### Search for a target maximum zone-centre phonon frequency without LO shift among crystals of space group I-4m2

This section looks for a maximum zone-centre phonon frequency without LO shift of 405 cm⁻¹, to within 20 cm⁻¹, among 12 crystals of space group I-4m2. The maximum zone-centre phonon frequency without LO shift of each candidate is computed separately with LDA in GPAW.

Earlier calculations give the bulk modulus for every candidate, as shown in the following table.

```
candidate   bulk modulus (GPa)
In2BAsP2                  85.5
ZnHg2Te3                  49.8
Al2InAs2P                 75.1
MgCd2Te2S                 49.7
AlIn2AsP2                 73.7
GaIn2SbAs2                59.2
ZrGeO4                   196.7
Al2GaSbAs2                68.2
HfGeO4                   205.1
AlGa2P2N                 115.5
AlGa2AsP2                 86.2
In3SbAs2                  56.1
```

For crystals of space group I-4m2, earlier results indicate that the maximum zone-centre phonon frequency without LO shift is mostly higher where the bulk modulus is higher. The choice of candidates follows this.

Starting with MgCd2Te2S, the result is 293 cm⁻¹. This is too low, so a crystal with a higher bulk modulus is next: In2BAsP2, with a bulk modulus of 85.5 GPa. It gives 571 cm⁻¹. Joining the last two results by a straight line gives about 64.1 GPa as the bulk modulus for the target. Al2GaSbAs2, with 68.2 GPa, is nearest among those left and gives 371 cm⁻¹. A linear estimate from the last two results places the target near a bulk modulus of 71.1 GPa. The closest remaining candidate is AlIn2AsP2, at 73.7 GPa, with 404 cm⁻¹. This crystal satisfies the tolerance and is the one looked for, and the search concludes after four runs.